Among 15 crystals that contain titanium, you look for a density of 8.1 g/cm³, with a tolerance of 0.3 g/cm³. The calculations run one by one in VASP with PBE. The table gives the mean atomic mass, already known, for every candidate.

```
candidate,structure,mean atomic mass (u)
TiAgRuW,P4mm,110.2
ZrTiPb2O6,I4/m,64.9
ZrTiSi2O8,P3,26.9
HfTiSn2S8,C2/m,60.0
TiFe3O6,R3,31.1
TiVC2,R-3m,30.7
ZrTiS3O,Amm2,41.9
TiRuW2O8,P2/m,53.7
Ti2Ge3SnO9,P4/mmm,38.4
ScTiN2,P4mm,30.2
BaTiAlBO6,R3,31.9
ZrHf2TiN4,P2/m,69.0
TiW6,Fmmm,164.4
TiAlSb2,P-4m2,79.6
Ti3WSi5Ge3,P2,57.1
```

The choice follows a trend from earlier results for crystals that contain titanium. Where the mean atomic mass is higher, the density is mostly higher as well.

The search begins with ZrTiSi2O8. The calculation yields a density of 2.3 g/cm³. Too low, so you choose ZrHf2TiN4, whose mean atomic mass is higher at 69.0 u. The calculation gives 10.1 g/cm³. Joining the last two results by a straight line, you expect the target at a mean atomic mass of about 58.2 u. You pick Ti3WSi5Ge3, at 57.1 u, and get 6.5 g/cm³. A straight line through the last two results puts the target at a mean atomic mass of about 62.4 u. Of the candidates left, HfTiSn2S8 comes nearest with 60.0 u, and it gives 4.3 g/cm³. Contrary to the rule, HfTiSn2S8 moves away from the target. So the mean atomic mass is only part of the picture, and the search goes on. To raise the value, you take ZrTiPb2O6, with a higher mean atomic mass (64.9 u), and obtain 8.0 g/cm³. That matches the target of 8.1 g/cm³, and the search ends after five runs.